**Finding a crystal with a given effective electron mass among crystals that contain magnesium**

Task: find which of 12 crystals that contain magnesium had an effective electron mass of 0.44 mₑ, within 0.01 mₑ. The effective electron mass was calculated with WC in FLEUR, one candidate at a time. The calculations started from structures already relaxed with PBE.

Known from previous calculations, the minimum direct gap of the candidates was as follows.

```
candidate  structure  minimum direct gap (eV)
Mg3SO2         P-3m1                     0.41
MgZnO2          R-3m                     2.67
MgO        rock salt                     4.42
MgGa4CdO8      F-43m                     2.08
MgZnO2          P3m1                     1.64
MgZnO2         P-4m2                     1.80
Mg2TiSiO6         R3                     3.42
BaMg2AsP        P4mm                     1.23
CsMgCl3     P6_3/mmc                     5.02
SrMgS2          R-3m                     2.89
MgZnF4          Cmmm                     4.80
Mg3ZnO4         Cmmm                     3.16
```

Among crystals that contain magnesium, a larger minimum direct gap had mostly gone with a larger effective electron mass in earlier results. The search was steered by this. A first calculation on Mg3SO2 gave an effective electron mass of 0.27 mₑ. The last result was below the target. Next was BaMg2AsP, chosen for its larger minimum direct gap of 1.23 eV, and it gave 0.36 mₑ. From a straight line through the last two points, the target lay at a minimum direct gap of about 1.96 eV. MgGa4CdO8, at 2.08 eV, was the closest match left, and it gave 0.22 mₑ. The run on MgGa4CdO8 did not follow the rule of thumb and took the result away from the target. Other factors besides the minimum direct gap were at work. The search went on. Result too low. Moved to a larger minimum direct gap with MgZnO2 (R-3m) (2.67 eV): 0.26 mₑ. Too low, so a crystal with a larger minimum direct gap was taken next: Mg2TiSiO6 (minimum direct gap 3.42 eV). It gave 2.07 mₑ. The last two results, joined by a straight line, placed the target near a minimum direct gap of 2.74 eV. The nearest candidate left, SrMgS2 at 2.89 eV, was run next and gave 0.44 mₑ. That matched the target of 0.44 mₑ within the tolerance, and the search among crystals stopped here.